Among 11 crystals that contain tin, one with a band gap of 1.79 eV, within 0.10 eV, is sought. Calculations use PBEsol in the unnamed plane-wave code, for one candidate at a time.

Earlier calculations give the formation energy of each candidate. The table lists these values.

| candidate | formation energy (eV/atom) |
|---|---|
| GeSn7Sb4 (P2) | 0.028 |
| SiSn3O8 (P2) | −1.919 |
| SrSnS3 (Pnma) | −1.180 |
| PdPt2Sn6 (P-3m1) | −0.466 |
| SnSiO4 (Pnc2) | −2.130 |
| W3SnO8 (Immm) | −1.800 |
| Si3SnO8 (C2/m) | −2.430 |
| Ge4SnPb3 (I-42m) | 0.224 |
| CdCu2SnO4 (P-31m) | −1.011 |
| Ba3SrZr2Sn2O12 (I4mm) | −2.842 |
| PtSn3SeS7 (R3m) | −0.442 |

Earlier work on crystals that contain tin shows a trend. A higher formation energy mostly comes with a smaller band gap. The next candidate is chosen with this in mind. The first candidate is CdCu2SnO4. Its band gap comes out at 0.00 eV. This lies below the target. We therefore try Si3SnO8, whose formation energy is lower, at −2.430 eV/atom. Its result is 3.35 eV. A linear estimate from the last two results points to a formation energy near −1.769 eV/atom. The closest remaining candidate is W3SnO8 (−1.800 eV/atom). Its result is 0.00 eV. The last two results define a straight line. It meets the target at a formation energy of about −2.137 eV/atom. SnSiO4, at −2.130 eV/atom, is nearest among those left. It yields 2.44 eV. The last two results suggest, on a straight line, a formation energy of about −2.042 eV/atom. So SiSn3O8 comes next, with −1.919 eV/atom. It gives 1.65 eV. The search aimed at 1.79 eV. From the results and the guiding rule, the formation energy of the wanted crystal should fall between −2.130 eV/atom and −1.919 eV/atom. No untried candidate lies there. The value for SiSn3O8, 1.65 eV, came closest. The search therefore ended without a result.